The aim is to find, among 10 crystals of three elements, one with a band gap of 2.8 eV, to within 0.1 eV. Candidates are calculated one after another with HSE06, using PySCF. Before these calculations, the structures had been relaxed with r2SCAN. Below, the candidates are listed with their known mean atomic masses.

```json
[
  {"candidate": "AlIn3N4", "structure": "Pm", "mean atomic mass (u)": 53.43},
  {"candidate": "Si2GeSn", "structure": "R3m", "mean atomic mass (u)": 61.88},
  {"candidate": "In4As3P", "structure": "Amm2", "mean atomic mass (u)": 89.38},
  {"candidate": "In4As3P", "structure": "P-43m", "mean atomic mass (u)": 89.38},
  {"candidate": "ZrSiO4", "structure": "Cmmm", "mean atomic mass (u)": 30.55},
  {"candidate": "BaAgBi", "structure": "P6_3/mmc", "mean atomic mass (u)": 151.39},
  {"candidate": "ZnHg2Te3", "structure": "P3m1", "mean atomic mass (u)": 141.56},
  {"candidate": "Ba3GeO", "structure": "Pm-3m", "mean atomic mass (u)": 100.12},
  {"candidate": "GaInAs2", "structure": "P-4m2", "mean atomic mass (u)": 83.60},
  {"candidate": "SnPb2Se3", "structure": "P-3m1", "mean atomic mass (u)": 128.34}
]
```

For crystals of three elements, earlier results suggest that mean atomic mass and band gap move in opposite directions: a higher mean atomic mass usually means a smaller band gap. This is how the candidates are chosen.

1. Candidate 1 is In4As3P (P-43m). The calculation gives 0.4 eV.
2. Below the target. Next is ZrSiO4, with a mean atomic mass of 30.55 u, which is lower. The calculation gives 2.8 eV.

That matches the target 2.8 eV within the tolerance, and the search ends after two runs.